**Maximum atomic spin moment of HfVN2 (P4/mmm) as a function of strain along [100] under uniaxial stress**

HfVN2 (P4/mmm): vary strain along [100] under uniaxial stress until the maximum atomic spin moment is 1.285 μB (tolerance 0.004 μB). Calculated with PBE using VASP. Runs are available only at -3.6, -2.4, -1.2 and 0 %.

First run at 0 % gives 1.350 μB.

Result of the first run is above the target. That run already sat at the limit of the range, so the search can only move one way. -2.4 % gives 1.287 μB. This is within the tolerance around the target of 1.285 μB, so the search ends here after two runs.